At what biaxial strain in the (001) plane does MnFeNi4Pd2 (P4/mmm) arrive at a volume per atom of 11.878 Å³, give or take 0.007 Å³? The search below answers this with PBEsol calculations in VASP 6.6.1. Because runs can only be performed at -0.5, 0, +0.5 and +1 %, the question comes down to choosing among these settings.

The first run, at +0.5 %, gives 11.983 Å³.

So far the result is too high. Physics offers a guide here: stretching a crystal usually gives it more volume. Following that hint, the next run uses 0 % and yields 11.932 Å³.

A straight line through the last two runs reaches the target at about -0.53 %. The nearest available setting is -0.5 %, which gives 11.883 Å³.

This is within the tolerance of the target value, so no further runs are needed.